Among 14 crystals of two elements, we want one with a mean nearest-neighbour distance of 1.875 Å, give or take 0.040 Å. The calculations use optB86b-vdW in VASP 6.6.1 and treat one candidate per run.

To guide the choice, here is the mean atomic mass of every candidate, known before the search.

\begin{tabular}{lrr}
\hline
candidate & structure & mean atomic mass (u) \\
\hline
Pt2Mo & I4/mmm & 162.0 \\
W3Mo2 & R-3m & 148.7 \\
SnO & P4/nmm & 67.4 \\
TaGe & rock salt & 126.8 \\
Al7Ga & P4/mmm & 32.3 \\
Ni3Pt & Cu3Au type & 92.8 \\
Ga2Au & antifluorite & 112.1 \\
Cr3Sn & P6\_3/mmc & 68.7 \\
PbBr2 & Cmce & 122.3 \\
ScB2 & P6/mmm & 22.2 \\
MoSe2 & R3m & 84.6 \\
Nb2W3 & R-3m & 147.5 \\
SiC & wurtzite & 20.0 \\
LiPb & Fd-3m & 107.1 \\
\hline
\end{tabular}

Among crystals of two elements, a higher mean atomic mass has mostly gone with a larger mean nearest-neighbour distance in earlier results, and the search uses this to choose the next candidate. First up is Ni3Pt, with a result of 2.565 Å. The target lies below this result, so the search continues with SiC, which has a lower mean atomic mass of 20.0 u. It yields 1.890 Å. That settles it after two runs: this crystal is the one we were looking for.